### Finding the pressure that gives KI (rock salt) a target mean nearest-neighbour distance

We want the mean nearest-neighbour distance of KI (rock salt) to come to 3.3305 Å, give or take 0.0200 Å, and we look for the pressure that does this. Each run is an r2SCAN calculation in VASP. The available settings are 0, 2, 4, 6 and 8 GPa, and no others can be used for a run.

At 0 GPa, the starting point, the result is 3.5475 Å. So far the result is too high. We know that pressure usually brings the atoms closer together, and this tells us which side to move to. The next setting is 2 GPa, and it gives 3.4089 Å. A straight line through the last two runs reaches the target at about 3.1 GPa. The nearest setting available is 4 GPa, and it gives 3.3217 Å. This matches the target of 3.3305 Å within the tolerance, so the search stops after three runs.